Using the unnamed code with r2SCAN, we determined which thickness of a film with (110) faces brings the minimum direct gap of LaSO (Cmce) to 2.51 eV, allowing a deviation of 0.02 eV. Runs are available at 5.4, 8, 10.7 and 13.4 Å and at no other settings.

The first run, at 8 Å, gives 2.38 eV. The value is too low. A further run at 10.7 Å was needed to determine the direction of the trend, and gives 2.29 eV.

The last step went in the wrong direction, so the next run was made on the other side, at 5.4 Å. It gives 2.51 eV. With the target of 2.51 eV now matched within the tolerance, the search ends after three runs.